# Search over biaxial strain in the (0001) plane for a chosen volume per atom of Ba3SrNb2O9 (P-3m1)

Calculations with PET-MAD-S 1.6 in UPET were used to find at which biaxial strain in the (0001) plane the volume per atom of Ba3SrNb2O9 (P-3m1) came to 15.999 Å³, within 0.030 Å³. Only the settings -1.5, 0, +1.5 and +3 % were open to calculation.

A first calculation at 0 % yielded 15.656 Å³. The value so far was too low. Since stretching a crystal usually gives it more volume, the next run used +1.5 %, which gave 15.823 Å³. From the last two runs, a linear estimate placed the target at roughly +3.1 %. The nearest setting available was +3 %, which gave 16.017 Å³. This lay within the tolerance, and no further settings were tried.